# Finding the biaxial strain in the (0001) plane that gives YBe2N2Cl (P-6m2) the wanted effective electron mass

The aim here is to find the biaxial strain in the (0001) plane at which the effective electron mass of YBe2N2Cl (P-6m2) reaches 1.066 mₑ, within 0.002 mₑ. The calculations use PBE in Quantum ESPRESSO. The settings available for the runs were -1.6, 0, +0.8 and +1.6 %, and no others.

Starting with +1.6 %, we get 1.110 mₑ. With the first run at an extreme setting and its value too high, every remaining setting lies on one side of it. Of these, we take 0 % next, and it gives 1.067 mₑ. That is close enough to the target of 1.066 mₑ, and the search stops after two runs.